Finding the biaxial strain in the (0001) plane that gives LaAl2BiO6 (R32) its desired mean nearest-neighbour distance

Calculations with PET-OMAD-S, performed in UPET 0.3.1, are used to locate the biaxial strain in the (0001) plane at which LaAl2BiO6 (R32) has a mean nearest-neighbour distance of 1.997 Å, within 0.002 Å. Calculations are available only at the following settings: -1.5, -0.75, 0, +0.75 and +1.5 %.

The first run, at 0 %, gives 2.012 Å.

It is well established that stretching a crystal usually moves its atoms apart. As the current result was too high, the setting −1.5 % was the sensible next choice, and it returned 1.996 Å.

This meets the target within the tolerance, and two runs were needed in all.

For exactly 1.997 Å, interpolation between the runs gives a setting of about −1.406 %.